Of 9 crystals of space group Pm, which reaches a band gap of 1.766 eV (tolerance 0.070 eV)? Each candidate is calculated in turn with PBE in SIESTA. Structures: relaxed with PBEsol before these calculations. Known in advance for all candidates: the mean atomic mass.

\begin{tabular}{lr}
\hline
candidate & mean atomic mass (u) \\
\hline
YAlGa2N4 & 38.9 \\
Mg3Cd5O8 & 47.7 \\
SiGePb2O8 & 53.6 \\
Y3Sc2InN6 & 46.3 \\
Ca4ZrHf3S12 & 58.6 \\
AlAuIr3B7 & 73.0 \\
Ni4Ru4Si5Ge3 & 62.3 \\
Co9CuAg2 & 67.5 \\
Mg3Zn5O8 & 33.0 \\
\hline
\end{tabular}

For crystals of space group Pm, mean atomic mass and band gap have mostly moved in opposite directions in earlier results: a higher mean atomic mass, a smaller band gap. Candidates are picked accordingly.

The first candidate, Ni4Ru4Si5Ge3, gives 0.000 eV. A lower mean atomic mass should raise the result. Candidate Mg3Zn5O8 (33.0 u) gives 1.753 eV. This crystal meets the target within tolerance, found after two runs. End of search.